The question here is the strain along [010] under uniaxial stress at which HfSiSnO6 (P2) attains a minimum direct gap of 3.490 eV, within 0.005 eV, and it is answered by calculations with LDA in VASP 6.6.1. Runs could be performed at -3, -1.5, 0, +1.5 and +3 % and at no other settings.

At 0 %, the first run yields 3.456 eV. The value falls short of the target, and with only one run the direction is unknown. A second run at −3 % gives 3.489 eV. Since this is within the tolerance of the target value, the search was complete after two runs.